### Target density of AlGaB2N4 (P-6m2): search over pressure

At which pressure does the density of AlGaB2N4 (P-6m2) reach 3.44 g/cm³, within 0.02 g/cm³? Calculations with MACE-MPA-0+D3(BJ) in MACE answer this. Calculations can be run at 0, 1, 2 and 4 GPa only.

At 0 GPa the result is 3.33 g/cm³. The value so far is too low. Since pressure raises the density, the next run uses 2 GPa, which gives 3.48 g/cm³. A linear estimate through the last two results gives about 1.5 GPa. Nearest available is 1 GPa: 3.38 g/cm³. No setting meets the tolerance. The target of 3.44 g/cm³ lies between the results for the neighbouring settings 1 GPa and 2 GPa, but neither is close enough. The closer is 2 GPa, with 3.48 g/cm³. A straight line between the two reaches the target at about 1.6 GPa.